Finding the biaxial strain in the (001) plane that gives PdPtSiGe (Pm) a chosen mean nearest-neighbour distance

For PdPtSiGe (Pm), the mean nearest-neighbour distance is to be brought to 2.4403 Å within 0.0005 Å by choosing the biaxial strain in the (001) plane. Runs use PET-OMAD-S in UPET. The available settings are -2, -1, 0, +1 and +2 %, and no others.

The first run, at 0 %, gives 2.4446 Å. So far the result is too high. It is known that stretching a crystal usually moves its atoms apart. The search therefore moves to -2 %, which gives 2.4406 Å. This lies close enough to the target of 2.4403 Å, and the search stops after two runs.